### Screening of crystals of four elements for a specified effective hole mass

The aim was to find, among 14 crystals of four elements, a crystal whose effective hole mass equals 2.21 mₑ to within 0.10 mₑ. Each candidate was calculated in turn using optB88-vdW in SIESTA. Prior to these calculations, all structures were relaxed with PBE. The band gap of each candidate, as obtained in earlier calculations, appears in the table below.

| candidate | band gap (eV) |
|---|---|
| AlGaInAs3 (Imm2) | 0.298 |
| ScGa2BN4 (Pm) | 2.304 |
| Ga2BAsN4 (Pm) | 0.484 |
| NaLiTa2O6 (R3) | 3.272 |
| SiGe2SnO8 (Pm) | 1.188 |
| Sc2AsPO8 (I-4m2) | 3.658 |
| K2TaNbO6 (P4mm) | 1.469 |
| Zr2TiSiO8 (Cmmm) | 1.568 |
| Y2ScInN4 (Cm) | 0.986 |
| Zr2SiGeO8 (Cmmm) | 1.125 |
| Ga2InBN4 (Pm) | 1.296 |
| Ca2WMoO8 (C2) | 3.133 |
| ScAlGa2N4 (R3m) | 1.225 |
| Zn2SiSnO6 (R3) | 2.178 |

Earlier data for crystals of four elements suggest that the band gap and the effective hole mass vary together: where the band gap is larger, the effective hole mass is mostly larger as well. The choice of candidates followed this pattern.

For the first candidate, SiGe2SnO8, the calculation gave 1.47 mₑ. To raise the value, a candidate with a larger band gap was selected. Zn2SiSnO6, with 2.178 eV, gave 2.20 mₑ. This crystal thus satisfies the target of 2.21 mₑ and concludes the search.